### Finding the biaxial strain in its plane that gives CdCl2 (single layer) a target minimum direct gap

For CdCl2 (single layer), we search for the biaxial strain in its plane that gives a minimum direct gap of 3.81 eV within 0.01 eV, using PW91 in VASP. A run is possible at -1, 0, +1 and +2 %, and at no setting in between or beyond.

At 0 %, the first calculation yields 3.88 eV. The value lies above the target. A single run cannot tell the direction, so we try +1 % next and obtain 3.85 eV. The last two runs, joined by a straight line, point to about +2.3 %. The closest available setting, +2 %, gives 3.81 eV. The target, 3.81 eV, is reached within the tolerance, and the search stops.